## Controlling the shortest interatomic distance of Pd (fcc) with the shear strain ε_xy: a worked exercise

Exercise: find the shear strain ε_xy for which the shortest interatomic distance of Pd (fcc) equals 2.748 Å to within 0.002 Å. We use r2SCAN, as implemented in the unnamed plane-wave code. Runs are possible only at the settings 0, +0.29, +0.57 and +1.14 %.

Start with a run at 0 %. This gives 2.765 Å.

The first setting lies at the end of the range. Its value is too high. So the search continues on the one side that is left, with +0.29 %. This gives 2.757 Å.

We draw a straight line through the last two results. It meets the target near +0.62 %. We run at +0.57 %, the closest setting, and get 2.749 Å.

This is within the tolerance. The search ends here.